Which of 16 crystals that contain mercury has a band gap of 0.854 eV, within 0.200 eV? Candidates are calculated one at a time with HSE06 in Quantum ESPRESSO 7.5. The geometries used here come from an earlier relaxation with r2SCAN. Candidates and their known mean atomic mass:

| candidate | structure | mean atomic mass (u) |
|---|---|---|
| CaZnHgS3 | P3m1 | 67 |
| CaHgF4 | P4/mmm | 53 |
| HgP4 | P2_1/c | 65 |
| Zn3HgS4 | P-43m | 66 |
| MgZnHgS3 | P3m1 | 64 |
| HgS | zinc blende | 116 |
| MgHg3O4 | P-4m2 | 86 |
| HgS | wurtzite | 116 |
| MgHg2O3 | P3m1 | 79 |
| CaHgF4 | P4/nmm | 53 |
| ZnCd2HgS4 | Pm | 77 |
| ZnBeHgS3 | P3m1 | 62 |
| CsHgBr3 | cubic perovskite | 115 |
| ZnHg3S4 | P-43m | 99 |
| ZnCd2HgS4 | P1 | 77 |
| HgF2 | fluorite | 80 |

Previous data on crystals that contain mercury link a higher mean atomic mass to a smaller band gap in most cases, and that steers which candidate comes next.

1. Starting with HgS (zinc blende), the result is 0.212 eV.
2. With the value too low, ZnHg3S4 comes next for its lower mean atomic mass of 99 u, and it gives 0.862 eV.

Close enough to 0.854 eV. This crystal is the one, found after two runs.